Target: an effective electron mass of 0.47 mₑ, within 0.05 mₑ. Candidates: 12 crystals of space group Amm2. Each is calculated in turn with PBEsol in Quantum ESPRESSO 7.5.

Known values of the minimum direct gap from earlier calculations are listed for all candidates.

| candidate | minimum direct gap (eV) |
|---|---|
| Zr3GeO8 | 2.704 |
| MgZn2CdO4 | 0.668 |
| Zn3HgTe4 | 0.498 |
| Sr2ZrHfO6 | 3.890 |
| KTi2AlO6 | 3.211 |
| MgZnCd2O4 | 0.352 |
| Al3BAs4 | 0.399 |
| Zn3HgSe2S2 | 0.691 |
| Na3TaNb2O9 | 2.542 |
| Al8As5P3 | 1.296 |
| Li4TaAlO6 | 3.670 |
| ZnBe3O4 | 3.560 |

For crystals of space group Amm2, earlier results link the minimum direct gap to the effective electron mass. A larger minimum direct gap mostly means a larger effective electron mass. Candidates are chosen accordingly. First, Al3BAs4 is tried. Its effective electron mass is 0.13 mₑ. The value lies below the target. So the next candidate should have a larger minimum direct gap. Al8As5P3 is chosen, at 1.296 eV. Its result is 0.31 mₑ. The result falls short. The search moves to a larger minimum direct gap. The candidate is Na3TaNb2O9, at 2.542 eV. The result is 0.45 mₑ. The tolerance is met. This crystal is the result of the search.